### Finding the pressure at which AlBiAsP (Pmm2) reaches a given Fermi velocity

The question is at which pressure the Fermi velocity of AlBiAsP (Pmm2) reaches 5.779 ×10⁵ m/s, within 0.005 ×10⁵ m/s. I answered it with revTPSS calculations in VASP 6.6.1. These values rest on structures relaxed with PBEsol. Settings other than 0, 0.5, 1 and 2 GPa cannot be run.

Run one, at 0 GPa: 5.674 ×10⁵ m/s. With the first run at the limit of the range giving a value that was too low, every remaining setting lies on one side of it. Next in line was 0.5 GPa, which gave 5.707 ×10⁵ m/s. The last two runs give a linear estimate of about 1.59 GPa. The next run is at 2 GPa, the nearest setting, and gives 5.780 ×10⁵ m/s. That is within the tolerance of the target, so the search ends here.